This example searches among 14 crystals that contain sulfur. The goal is a formation energy of −0.2229 eV/atom, within 0.0300 eV/atom. Each run calculates one candidate with PBEsol in the unnamed plane-wave code.

We start from the mean atomic mass, which is known for all candidates:

| candidate | mean atomic mass (u) |
|---|---|
| Al2AgAuS4 (P3m1) | 60.88 |
| MgZnS2 (P-4m2) | 38.45 |
| Zn5TeSeS3 (R3m) | 62.97 |
| ZnHgSeS (Pmm2) | 94.25 |
| V2SeS (P-6m2) | 53.23 |
| In6S7 (P2_1/m) | 70.26 |
| CrReS6 (P4/m) | 53.82 |
| MgHg2S3 (Imm2) | 86.94 |
| Cd4HgS5 (Imm2) | 81.05 |
| Ag2H6SeSO10 (P1) | 24.64 |
| HgPb3S4 (P-43m) | 118.80 |
| Cu2PbS2 (I4/mmm) | 79.68 |
| LiGaS2 (I-42d) | 35.20 |
| MgHg3SO3 (P3m1) | 88.27 |

Earlier results for crystals that contain sulfur show that those with a higher mean atomic mass mostly have a higher formation energy. We use this to choose the next candidate.

The search begins with MgHg2S3, which gives −0.6009 eV/atom. The value is below the target. The next candidate should have a higher mean atomic mass. We take HgPb3S4, whose mean atomic mass is 118.80 u. The result is −0.2460 eV/atom. This is the crystal sought. We found it after two runs.